Target: formation energy of −1.0476 eV/atom, within 0.0500 eV/atom, among 14 crystals that contain selenium. Method PBEsol, program VASP, one candidate per run. The mean atomic mass, already known, is listed for each candidate:

| candidate | mean atomic mass (u) |
|---|---|
| InAg7Se4 (C2/m) | 99 |
| CrWSe6 (P4/mmm) | 89 |
| Si3SeO8 (C2) | 24 |
| CdHg2Se3 (Imm2) | 125 |
| GeSb2Se4 (I-4m2) | 90 |
| Ca2InAgSe4 (I-42m) | 77 |
| Sn2Pb3Se5 (R-3m) | 125 |
| RbK3Na4Se4 (P-43m) | 51 |
| Zn6Cd6TeSe2S9 (P31m) | 68 |
| Hg4TeSeS2 (Fmm2) | 134 |
| ZrHfSiSnSe8 (Pmmm) | 87 |
| Hg3SeS2 (Cm) | 124 |
| FeCu3Se2S2 (P-42m) | 59 |
| Zn3SeS2 (I-4m2) | 57 |

Previous results show that, for crystals that contain selenium, the mean atomic masses and formation energies mostly rise together: a higher mean atomic mass goes with a higher formation energy. The choice was made accordingly. GeSb2Se4 is calculated first: −0.1702 eV/atom. To bring the value down, RbK3Na4Se4 is calculated (mean atomic mass 51 u, lower): −1.0003 eV/atom. This crystal is the one sought, and the search ends here.